The question addressed here was at which strain along [001] under uniaxial stress the uniaxial stress of CoNi6Cu (P4/mmm) would equal 1.3 GPa to within 0.2 GPa. It was answered with MACE-MPA-0 calculations in MACE. The grid of settings comprised -1.6, -0.8, +0.8 and +1.6 % only.

Starting at −1.6 %, we obtained −2.4 GPa. The value obtained so far was too low. Since more stretching needs more tensile stress, the next run used +0.8 %, which gave 1.3 GPa. This was within the tolerance, and the search ended.